The question here is which of 11 crystals that contain iron has a formation energy of −0.38 eV/atom, within 0.06 eV/atom. We calculate the formation energy one candidate at a time, with PBEsol in GPAW.

Each candidate's mean atomic mass is available from the outset and is listed below.

```json
[
  {"candidate": "FeCoPd2", "structure": "Heusler", "mean atomic mass (u)": 82},
  {"candidate": "FeRuBiSbO6", "structure": "R3", "mean atomic mass (u)": 58},
  {"candidate": "In2Fe4Co", "structure": "R-3m", "mean atomic mass (u)": 73},
  {"candidate": "NaFeAs2O6", "structure": "R3", "mean atomic mass (u)": 32},
  {"candidate": "SrFe2As2", "structure": "I4/mmm", "mean atomic mass (u)": 70},
  {"candidate": "FeSnPb", "structure": "Ima2", "mean atomic mass (u)": 127},
  {"candidate": "FeAuTe2", "structure": "Cm", "mean atomic mass (u)": 127},
  {"candidate": "FeSO4F", "structure": "C2/c", "mean atomic mass (u)": 24},
  {"candidate": "Fe7Ni", "structure": "Pmmm", "mean atomic mass (u)": 56},
  {"candidate": "Fe2Co3Pt", "structure": "P-3m1", "mean atomic mass (u)": 81},
  {"candidate": "TaFe2W", "structure": "Heusler", "mean atomic mass (u)": 119}
]
```

For crystals that contain iron, earlier calculations suggest that mean atomic mass and formation energy tend to rise together. The choice of the next candidate follows this trend. For NaFeAs2O6, the first candidate, we get −1.27 eV/atom. The result is below the target. Next is FeCoPd2, whose mean atomic mass is higher at 82 u, and it comes out at 0.15 eV/atom. Going by a straight line through the last two points, the target should sit at a mean atomic mass of about 63 u. The best match still available is FeRuBiSbO6, with 58 u. Its result is −1.08 eV/atom. The last two results, joined by a straight line, point to a mean atomic mass near 72 u. Running In2Fe4Co, whose mean atomic mass of 73 u is the nearest among those left, gives 0.11 eV/atom. A straight line through the last two results puts the target at a mean atomic mass of about 67 u. Of the candidates left, SrFe2As2 comes nearest with 70 u, and it gives −0.57 eV/atom. Summary of the search: the results so far, together with the rule that steered it, place the wanted mean atomic mass between 70 u and 73 u. None of the candidates left untried falls within those bounds, so the search ends with no match. The closest value came from SrFe2As2, at −0.57 eV/atom.